### Reaching a chosen lattice parameter b in Sb2S3 (C2/m) by adjusting share of Sb replaced by Bi

At which share of Sb replaced by Bi does the lattice parameter b of Sb2S3 (C2/m) reach 3.897 Å, within 0.005 Å? To answer this, calculations with rev-vdW-DF2 in VASP are run at several settings. For this question we are restricted to runs at 0, 25, 50, 75 and 100 %.

A first calculation at 0 % returns 3.820 Å. With the first setting at the end of the range giving a value that is too low, there is only one direction left in which to look. The search therefore continues with 25 %, which yields 3.848 Å.

A linear estimate from the last two runs places the target at roughly 69 %, so the next run is at the nearest available setting, 75 %. It gives 3.900 Å. The result is close enough to the target value of 3.897 Å to fall within the tolerance, and the search is complete after three runs.

The runs described above are gathered in the table that follows, arranged in the order in which they were performed.

```
share replaced (%)  b (Å)
0                   3.820
25                  3.848
75                  3.900
```